# Setting the pressure to match a wanted lattice parameter c for SrTa2Bi2O9 (I4/mmm)

Goal of this workflow: a lattice parameter c of 24.457 Å (within 0.050 Å) for SrTa2Bi2O9 (I4/mmm), reached by adjusting the pressure. Each run is a PBEsol calculation in VASP 6.6.1. Only the following settings are available for runs: 0, 2, 4 and 6 GPa.

Our first setting is 4 GPa, which gives 24.034 Å. Running 2 GPa next gives 24.282 Å. This setting was chosen because the value was too low and pressure usually shortens the lattice parameters. Drawing a straight line through the last two points puts the target near 0.6 GPa. We run at 0 GPa, the closest setting we can use, and get 24.551 Å. The search ends without a match. The target 24.457 Å lies between the results for 0 GPa and 2 GPa, which are neighbouring settings, but neither result is within the tolerance. The closest is 0 GPa, with 24.551 Å. A straight line between the two results reaches the target at about 0.7 GPa.